The target is an electron affinity of 3.991 eV with a tolerance of 0.100 eV, among 10 films that contain phosphorus. Calculations use PBEsol in Quantum ESPRESSO, one candidate at a time.

Known band gaps from earlier calculations, one per candidate:

| candidate | crystal structure | film | band gap (eV) |
|---|---|---|---|
| AlGa4As4P(100) | I-4m2 | 4.0 Å | 1.50 |
| ZnSiP2(11-20) | R3m | 7.5 Å | 0.52 |
| Al2GaInP4(010) | Cm | 5.9 Å | 0.48 |
| K2Be2AsP(11-20) | P-6m2 | 7.6 Å | 1.52 |
| AlIn2Sb2P(010) | Cm | 6.6 Å | 0.28 |
| Li3AgPCl(11-20) | R3m | 3.5 Å | 1.28 |
| B4PN3(11-20) | P3m1 | 5.4 Å | 1.02 |
| SrIn2P2(11-20) | P6_3/mmc | 4.1 Å | 0.60 |
| Al2Ga3As2P3(100) | Imm2 | 5.9 Å | 0.22 |
| Ga3SbAsP(010) | Cm | 4.1 Å | 1.41 |

The choice follows a trend from earlier results for films that contain phosphorus: where the band gap is larger, the electron affinity is mostly smaller.

The first calculation, for Li3AgPCl(11-20), gives an electron affinity of 2.096 eV.

To raise the value, the next choice has a smaller band gap: Al2GaInP4(010), with 0.48 eV, giving 5.049 eV.

The value is too high. Moving to a larger band gap, we take B4PN3(11-20), whose band gap is 1.02 eV, and obtain 4.163 eV.

No untried candidate has a band gap between 1.02 eV and 1.28 eV, which is where the results and the search rule place the wanted crystal. The search therefore stops here. Of all results, the one for B4PN3(11-20) came closest, with 4.163 eV.